The question was at which share of Sn replaced by Ga the volume per atom of BaSn5 (P6/mmm) would reach 24.349 Å³, within 0.400 Å³, and we answered it with r2SCAN calculations in VASP 6.6.1. Only the settings 0, 20, 60, 80 and 100 % are admissible for the calculations.

The first run, at 20 %, gave 29.058 Å³.

The value was above the target, but a single point did not show the direction, so we tried 80 % next and got 24.300 Å³. This was close enough to 24.349 Å³, so no further runs were needed.